The goal is a band gap of 1.15 eV for CuI (zinc blende), give or take 0.04 eV. The question is what share of I replaced by Cl gets there. We use r2SCAN calculations in GPAW to find out. Runs were possible at a fixed set of settings only. These were 0, 25, 50, 75 and 100 %.

A first calculation at 0 % gives 1.67 eV.

A value that is too high at an end of the range leaves just one direction to go. So the search moves to 25 %. This run gives 1.34 eV.

A linear estimate puts the target at roughly 39 %. We try 50 %, the nearest setting, and get 1.15 eV.

That meets the target of 1.15 eV, so the search is over.

The following table gathers the runs described above, in the order they were done.

| share replaced (%) | band gap (eV) |
|---|---|
| 0 | 1.67 |
| 25 | 1.34 |
| 50 | 1.15 |